## Matching a wanted volume per atom for TaP (I4_1md) by adjusting the strain along [110] under uniaxial stress

For TaP (I4_1md), which strain along [110] under uniaxial stress brings the volume per atom to 15.584 Å³, within 0.010 Å³? Each trial is a PBEsol calculation in the unnamed code. The available settings are -0.8, 0, +0.8 and +1.6 %. There are no runs at any other setting.

The first calculation, at +0.8 %, yields 15.517 Å³.

Current value: too low. The physics says that stretching a crystal usually gives it more volume, so the next setting is +1.6 %, and it yields 15.581 Å³. That is close enough to 15.584 Å³, within the tolerance, so the search ends after two runs.